For Cu2AuAsS4 (P-42m), the lattice parameter a depends on the share of S replaced by Se. Runs with PBE in Quantum ESPRESSO 7.5 are used to find where it equals 5.50 Å, within 0.01 Å. Only the settings 0, 25, 50, 75 and 100 % can be computed.

The first run, at 75 %, gives 5.70 Å.

With the value above the target, a probe at 100 % follows. It returns 5.77 Å.

By a linear estimate, the target lies at about 4 %. The closest setting we can use is 0 %, which gives 5.50 Å.

This lies within the tolerance. The search ends here.

For reference, the next table records every run in this section. The rows follow the order in which the runs were made.

| share replaced (%) | a (Å) |
|---|---|
| 75 | 5.70 |
| 100 | 5.77 |
| 0 | 5.50 |